Search for the biaxial strain in the (0001) plane at which Zn2SeS (P6_3mc) reaches a given volume per atom

The search looks for the biaxial strain in the (0001) plane that brings the volume per atom of Zn2SeS (P6_3mc) to 22.20 Å³ within 0.04 Å³, using Stillinger-Weber calculations in LAMMPS. Runs are possible only at 0, +1, +2 and +3 %.

A first run at 0 % yields 21.42 Å³. With the value too low, the search moves toward +1 % because stretching a crystal usually gives it more volume. That run gives 21.68 Å³. From a straight line through the last two results, the target lies near +3.0 %. At +3 %, the closest available setting, the result is 22.20 Å³. This is within the tolerance, so the search ends.